We run GPAW 26.7.0 with PBEsol at several values of the share of Os replaced by Fe until the refractive index at 589 nm of In3Os (P4_2/mnm) lies within 0.04 of 4.95. Runs are possible only at 0, 25, 50 and 100 %, and the search therefore stays within this set.

We begin with a run at 25 %. It gives 4.80.

This is too low, and one run does not show which way to go, so we make a second run at 50 %. It gives 4.94.

With this result inside the tolerance around the target of 4.95, the search concludes after two runs.